This section finds, by PET-OMAD-S calculations in UPET, the share of Se replaced by S at which the Debye temperature of BeSe (zinc blende) comes within 10.0 K of 531.7 K. Calculations are available only at 0, 25, 50, 75 and 100 %.

The first run, at 75 %, gives 602.1 K. Too high, and with a single point the direction is undetermined. A second run at 100 % yields 694.3 K. A straight line through the last two results puts the target near 56 %. At 50 %, the nearest setting available, the value is 535.0 K. This meets the target within the tolerance. No further runs were made.